For GdAl8Fe4 (I4/mmm), the biaxial strain in the (001) plane is sought at which the volume per atom equals 14.372 Å³ to within 0.040 Å³. The calculations employ MACE-MPA-0 and were run in MACE. Calculations can be carried out only at the following settings: -2.4, -1.6, -0.8 and 0 %.

The initial run was made at 0 % and produced 14.677 Å³. Because stretching a crystal usually gives it more volume, a value that is too high indicates which side of the range to pursue. The run at −1.6 % was chosen on that basis and yields 14.303 Å³. Since the target falls between the values obtained at −1.6 % and 0 %, an intermediate setting, −0.8 %, was chosen next. The result was 14.488 Å³. Between the neighbouring settings −1.6 % and −0.8 % the result passes the target of 14.372 Å³, yet neither setting lies within the tolerance. The nearest result is that of −1.6 %, namely 14.303 Å³. Interpolating linearly, the target would be reached at roughly −1.30 %.

A summary of every run described above follows, listed in the order in which the runs were completed.

| strain (%) | volume per atom (Å³) |
|---|---|
| 0 | 14.677 |
| −1.6 | 14.303 |
| −0.8 | 14.488 |